Using MACE-MPA-0 in MACE 0.3.16, we calculate the Young's modulus of 8 crystals of space group P-6m2 in sequence until one reaches 41 GPa within 6 GPa. The candidates and their volume per atom, as obtained in earlier calculations, are:

```
candidate,volume per atom (Å³)
In3Pd8Sn,17.29
Y2GaInS6,24.08
TaV2N3,9.53
La2FeBiO6,16.44
Fe2SiGe,13.52
MgIn2SnO6,13.15
ScAlCu2O4,11.71
MnMoCS,12.08
```

The choice of the next candidate follows a trend seen in earlier results for crystals of space group P-6m2: a larger volume per atom mostly accompanies a lower Young's modulus.

1. We start with MnMoCS, which gives 102 GPa.
2. Since the value lies above the target, we choose La2FeBiO6, a crystal with a larger volume per atom (16.44 Å³). It returns 107 GPa.
3. The rule of thumb fails for La2FeBiO6, whose result moved away from the target. The volume per atom alone does not decide the outcome. To lower the result, the search moves to a larger volume per atom with In3Pd8Sn (17.29 Å³), which gives 68 GPa.
4. The value is too high. Next comes Y2GaInS6, with a larger volume per atom of 24.08 Å³, giving 45 GPa.

The search concludes with this crystal, which matches the target.